## Search over biaxial strain in the (0001) plane for a wanted in-plane stress of MoTeSe (P6_3mc)

The aim was to find the biaxial strain in the (0001) plane at which the in-plane stress of MoTeSe (P6_3mc) reached -1.98 GPa, within 0.20 GPa. Calculations with PBE+D2 in ABINIT were used to answer this. Runs were possible only at the following settings: -1, -0.5, +0.5 and +1 %.

At +1 %, the first run gave 1.82 GPa. At this point the result was too high. It is known that more stretching needs more tensile stress. The search therefore moved to +0.5 %, which gave 0.92 GPa. A straight line through the last two runs reached the target at about -1.11 %. The nearest setting available was -1 %, which gave -1.97 GPa. With the result within the tolerance around the target of -1.98 GPa, the search was complete after three runs.